**Thickness of a film with (11-20) faces needed for a chosen ionisation energy in AlGa2As3 (P3m1)**

This search finds the thickness of a film with (11-20) faces for which the ionisation energy of AlGa2As3 (P3m1) equals 5.144 eV within 0.009 eV. Calculations: PBEsol, VASP. The search is limited to 4, 6, 8 and 10.1 Å. Runs at other settings are not possible.

First run: 4 Å, giving 5.371 eV.

The first run used an end setting and gave a value that was too high. Only settings on one side remain. The next is 6 Å, which gives 5.139 eV. That matches 5.144 eV within the tolerance, and the search is done.